### Finding the strain along [11-20] under uniaxial stress at which CaTi4S8 (R-3m) reaches a chosen volume per atom

Calculations with PBE in SIESTA 5.4.2 are used to find out which strain along [11-20] under uniaxial stress brings the volume per atom of CaTi4S8 (R-3m) to 21.303 Å³, to within 0.020 Å³. Only a fixed set of settings is available for the runs, namely -2, -1, 0, +1 and +2 %.

The value at 0 %, the first setting tried, is 21.454 Å³. Because stretching a crystal usually gives it more volume, and the value at this point is too high, it makes sense to move to -2 %. This run gave 21.234 Å³. The last two results suggest, using a straight line, that the target lies at about -1.4 %. The run at -1 %, the nearest available setting, gives 21.345 Å³. Between -2 % and -1 % there are no further settings to try, and the target of 21.303 Å³ lies between their results without either being within the tolerance. The closest result is 21.345 Å³, obtained with -1 %. A straight line between the two points crosses the target at about -1.4 %.